Finding a crystal with the wanted maximum atomic spin moment among crystals of space group P4/mmm

The question is which of 15 crystals of space group P4/mmm has a maximum atomic spin moment of 1.6 μB, within 0.2 μB. I calculated candidates one at a time using PBE+U in VASP 6.6.1. For each candidate, the volume per atom from earlier calculations is as follows.

```
candidate    volume per atom (Å³)
KBa2V3O10                   14.03
Gd2MnGa8                    19.08
Cs2MgCoF6                   15.49
Na2MnZnF6                   14.11
KEuCr4As4                   21.57
Gd2Ga8Fe                    18.63
RbEu2Ta3O10                 15.23
LaGdB12                     10.08
K3Fe2CoF9                   14.47
KNaMnF4                     16.25
BaLaNi2O5                   13.66
Gd2In8Ni                    23.95
Sr2LuNi3O8                  11.95
BaSr4V5O15                  12.12
Sr4CrReO8                   14.11
```

The choice follows a trend seen earlier among crystals of space group P4/mmm, where a larger volume per atom mostly goes with a larger maximum atomic spin moment. First candidate: Gd2In8Ni, with 6.9 μB. Above the target, so I went to a smaller volume per atom. KNaMnF4 (16.25 Å³) gives 4.7 μB. To bring the value down I chose Sr2LuNi3O8, with a smaller volume per atom (11.95 Å³). It gives 1.6 μB. This crystal is the match, and the search is finished after three runs.